Screening of crystals of space group P-6m2 that contain nitrogen for a given mean nearest-neighbour distance

The question is which of 15 crystals of space group P-6m2 that contain nitrogen has a mean nearest-neighbour distance of 1.909 Å, within 0.010 Å. The mean nearest-neighbour distance is calculated for one candidate at a time with r2SCAN in the unnamed plane-wave code.

The candidates are listed below together with their mean atomic mass, which is known in advance.

| candidate | mean atomic mass (u) |
|---|---|
| HfNb3C2N2 | 64 |
| Nb5C2N3 | 53 |
| Hf3MoN4 | 86 |
| AlInSn4N2 | 81 |
| ZrHfN2 | 74 |
| Ta2VN3 | 76 |
| ZnSiN2 | 30 |
| W3MoN4 | 88 |
| VRuN2 | 45 |
| Ti3MoN4 | 37 |
| V2CN | 32 |
| TaW2N3 | 98 |
| Ta3WN4 | 98 |
| CrMo3N4 | 49 |
| Zr3MoN4 | 53 |

For crystals of space group P-6m2 that contain nitrogen, the mean nearest-neighbour distance is mostly larger where the mean atomic mass is higher, according to earlier results. This relation informs the selection.

The search starts with Ta2VN3, for which the calculation gives 2.161 Å.

As the value is too high, a candidate with a lower mean atomic mass is selected, namely V2CN, with 32 u. Its result is 1.966 Å.

Since the value exceeds the target, the next candidate should have a lower mean atomic mass. The calculation for ZnSiN2, whose mean atomic mass is 30 u, gives 1.911 Å.

The crystal thus meets the target of 1.909 Å, and the search concludes.